The strain along [010] under uniaxial stress is sought at which Al2Ga4As3P3 (Cm) has a band gap of 0.95 eV within 0.01 eV. Each run is a PBEsol calculation in SIESTA 5.4.2. The crystal structures were relaxed beforehand with PBE. The choice of setting is restricted to 0, +1, +2 and +3 %.

The first run, at 0 %, gives 1.01 eV.

Since the first run, at an extreme setting, came out too high, only the settings on one side remain. Setting +2 % follows and gives 0.87 eV.

The last two runs, joined by a straight line, reach the target at about +0.9 %. The run at +1 %, the nearest setting, yields 0.95 eV.

The target 0.95 eV is met within the tolerance, which ends the search after three runs.